Minimum direct gap of crystals of space group R3: search for a target value

The search looks among 9 crystals of space group R3 for one with a minimum direct gap of 2.889 eV, within 0.090 eV. Candidates are calculated one by one with optB88-vdW in SIESTA 5.4.2. Earlier calculations provide the formation energy of all candidates. They are listed here.

```
candidate   formation energy (eV/atom)
Zn6Se5S                        -0.7381
Ni2P2Se3S3                     -0.2322
Ti2AgSbO6                      -2.4031
Mg6Se5S                        -1.4505
Cd6Se5S                        -0.6383
LuAlGa2Se6                     -0.8963
LuAlGa2O6                      -2.7357
LuAlGa2S6                      -1.2069
MgZn5O6                        -1.9091
```

Earlier results for crystals of space group R3 show that those with a higher formation energy mostly have a smaller minimum direct gap. This trend guided the choice of candidates.

First, Mg6Se5S is calculated: 2.767 eV.

The target lies above this value, so Ti2AgSbO6, at a lower formation energy of -2.4031 eV/atom, is calculated next: 2.406 eV.

Against expectation, Ti2AgSbO6 gives a value further from the target. The formation energy is not the whole story, and further candidates follow. With the value too low, the next candidate is LuAlGa2O6, with a lower formation energy (-2.7357 eV/atom). It yields 2.905 eV.

The search ends with this crystal, which meets the target of 2.889 eV after three runs.